Setting the band gap of AgCl (rock salt) by pressure

The aim is to find the pressure at which AgCl (rock salt) has a band gap of 2.321 eV within 0.006 eV, using G0W0@PBE calculations in ABINIT. Before the property calculations, each structure was relaxed with PBE. Runs are available only at 0, 2, 4, 6 and 8 GPa.

The first run, at 0 GPa, gives 2.407 eV. A run at one limit of the range gave a value that is too high. The search can only move inward from there. Next comes 4 GPa, with a result of 2.307 eV. The results at 0 GPa and 4 GPa lie on either side of the target. The run at 2 GPa in between gives 2.338 eV. The target of 2.321 eV lies between the results for the neighbouring settings 2 GPa and 4 GPa, but neither is within the tolerance. The closest is 4 GPa, with 2.307 eV. A straight line between the two results reaches the target at about 3.1 GPa.